**Thickness of a film with (110) faces as a means of adjusting the density of states near the Fermi level of TiRu (CsCl type)**

The question was at which thickness of a film with (110) faces the density of states near the Fermi level of TiRu (CsCl type) comes to 0.63 states/eV per atom, within 0.01 states/eV per atom. We answered it with PBEsol calculations in GPAW. The calculations are limited to 6.5, 8.6, 10.8 and 12.9 Å.

The first run, at 8.6 Å, gave 0.71 states/eV per atom. The value was too high, but one run cannot show the direction. We therefore ran a second calculation at 6.5 Å and obtained 0.75 states/eV per atom. The last run moved away from the target, so we went to the opposite side, at 12.9 Å. This gave 0.62 states/eV per atom. This lies within the tolerance of the target value. No further runs are needed.